We searched 13 films that contain phosphorus for a crystal whose ionisation energy equals 5.38 eV to within 0.02 eV, calculating one candidate at a time with PW91 in GPAW 26.7.0. Prior to these calculations, the structures were relaxed with PBEsol.

Earlier calculations had given the band gap of every candidate. These values are collected in the following table.

```
candidate            crystal structure                   film  band gap (eV)
Ga2AsP(11-20)                      R3m                  7.8 Å          1.151
In3As2P(010)                      Imm2                 12.8 Å          0.814
Zn2Si2Sb2AsP(11-20)                  –  8 Å, P at the surface          0.393
Al2GaAsP2(11-20)                  P3m1                  7.8 Å          1.217
In6Sb2AsP3(010)                     Cm                  6.5 Å          0.529
AlGa2As2P(100)                   I-4m2                  4.0 Å          1.676
Al2AsP(11-20)                      R3m                 13.8 Å          0.915
Al3GaSb3P(010)                      Cm                  4.2 Å          1.538
GaInSbP(11-20)                     R3m                  4.2 Å          1.569
Al2SbP(11-20)                      R3m                  8.2 Å          0.926
In2PN(110)                           –  8 Å, N at the surface          0.214
ZnP2(001)                     P4_12_12                  9.2 Å          1.425
Ga2InAs2P(11-20)                  P3m1                  6.1 Å          0.420
```

The choice was guided by earlier results for films that contain phosphorus, in which a larger band gap mostly went with a higher ionisation energy. The search began with Al2GaAsP2(11-20), which gave 5.52 eV. The next candidate, Al2AsP(11-20), was chosen for its smaller band gap of 0.915 eV, because the previous value was too high. It gave 5.39 eV. With this result, the crystal that was looked for had been found.